This record follows a search for the share of In replaced by Sc that brings the density of GaIn3O6 (R3) to 5.42 g/cm³, within 0.10 g/cm³. All runs used PBEsol in ABINIT 10.8.3. Results can be looked up for the settings 0, 33.3, 66.7 and 100 %, but not for any intermediate setting.

The search begins with a run at 33.3 %. The result is 6.27 g/cm³.
Too high. Since one point says nothing about the direction, we make a second run at 100 %, which gives 4.53 g/cm³.
From a linear estimate based on the last two runs, the target should lie at about 66 %. Running at 66.7 %, the closest available setting, gives 5.41 g/cm³.
This meets the target within the tolerance. In total the search took three runs.